# A search of sheets that contain bromine for a chosen ionisation energy

An ionisation energy of 6.54 eV, within 0.08 eV, is sought among 13 sheets that contain bromine. The ionisation energy of each candidate is obtained separately from a PBE+D3(BJ) calculation in VASP 6.6.1. For each candidate the mean nearest-neighbour distance is already known from earlier calculations, and these values are collected in the following table.

| candidate | form | mean nearest-neighbour distance (Å) |
|---|---|---|
| GaSBr | 2 layers | 2.4589 |
| Zn2AsBr | single layer | 2.4479 |
| Bi2BrClO2 | 2 layers | 2.5903 |
| BiSbBr6 | 2 layers | 2.8358 |
| TiBrN | single layer | 2.2007 |
| InBr3 | 2 layers | 2.7096 |
| SbBrO | 2 layers | 2.5460 |
| MgBr2 | 4 layers | 2.6710 |
| BiBr3 | 2 layers | 2.8883 |
| SbBr3 | 4 layers | 2.7591 |
| Re3Te2Se2Br | 2 layers | 2.5711 |
| CdGeBr6 | 2 layers | 2.5514 |
| GaCuBr4 | 2 layers | 2.5428 |

Earlier results for sheets that contain bromine point to a tendency for the ionisation energy to be higher when the mean nearest-neighbour distance is larger, and the search makes use of this.

The calculation for GaSBr, the first candidate, yields an ionisation energy of 6.37 eV. That is too low, so a crystal with a larger mean nearest-neighbour distance is chosen next: GaCuBr4, whose mean nearest-neighbour distance is 2.5428 Å. It gives 5.17 eV. Contrary to the rule of thumb, GaCuBr4 took the result further from the target, which shows that the mean nearest-neighbour distance does not decide the matter alone. The search goes on. To bring the result up, a crystal with a larger mean nearest-neighbour distance is needed, and BiSbBr6, with a mean nearest-neighbour distance of 2.8358 Å, gives 6.71 eV. A linear estimate through the previous two points places the target at a mean nearest-neighbour distance near 2.8035 Å. Of the untried candidates, SbBr3 with 2.7591 Å lies closest and comes out at 6.54 eV. This meets the target of 6.54 eV within the tolerance, so this crystal is the match, after four runs.